### A search over share of In replaced by Al for a chosen mean nearest-neighbour distance of Ga2In6Te3Se5 (Pm)

For Ga2In6Te3Se5 (Pm), the question was at which share of In replaced by Al its mean nearest-neighbour distance would equal 2.6224 Å, to within 0.0080 Å. Runs with MACE-MPA-0+D3(BJ) in MACE were made to answer it. Runs were possible at 0, 16.7, 66.7, 83.3 and 100 % and at no intermediate or further settings.

At 66.7 %, the first run gave 2.5169 Å. The value lay below the target, but one run did not indicate the direction of change. A second run at 0 % gave 2.6471 Å.

A straight line through the last two runs reached the target at about 13 %. The nearest available setting was 16.7 %, which gave 2.6215 Å. This was within the tolerance, and the search ended there.